# Finding the pressure that gives Zr3GaMo3Sn (R3) the wanted lattice parameter a

At which pressure does the lattice parameter a of Zr3GaMo3Sn (R3) reach 7.388 Å, within 0.008 Å? We answer this with PBEsol calculations in VASP 6.6.1. We can run the calculations only at 0, 3, 6, 9 and 12 GPa.

The first run, at 0 GPa, gives 7.437 Å. The current value is too high. Physics tells us that pressure usually shortens the lattice parameters. On that basis we pick 6 GPa next and get 7.348 Å. From the last two runs, a linear estimate gives about 3.3 GPa. The nearest setting we can use is 3 GPa, and it gives 7.391 Å. This lies within the tolerance, so the search stops here after three runs.